Here the task is to find which biaxial strain in the (0001) plane gives CoIr2 (CdI2 type) a Fermi velocity of 4.53 ×10⁵ m/s, within 0.02 ×10⁵ m/s, and PBEsol calculations in Quantum ESPRESSO do the work. We're limited here, because the only settings available for a run are 0, +1, +2 and +3 %.

We start at 0 %, which gives 4.63 ×10⁵ m/s. The first run lay at the limit of the available settings, and its value is too high. Of the settings left, +2 % is taken next. The result is 4.43 ×10⁵ m/s.

Drawing a straight line through the last two points puts the target near +1.0 %, so we go to +1 %, the closest available setting, and get 4.53 ×10⁵ m/s. That meets the target. At +1 % we have 4.53 ×10⁵ m/s, and it took three runs to get there.

Putting it all in one place, the table shows the runs from above in the same order as they were carried out.

```json
[
  {"strain (%)": 0, "mean Fermi velocity (×10⁵ m/s)": 4.63},
  {"strain (%)": 2, "mean Fermi velocity (×10⁵ m/s)": 4.43},
  {"strain (%)": 1, "mean Fermi velocity (×10⁵ m/s)": 4.53}
]
```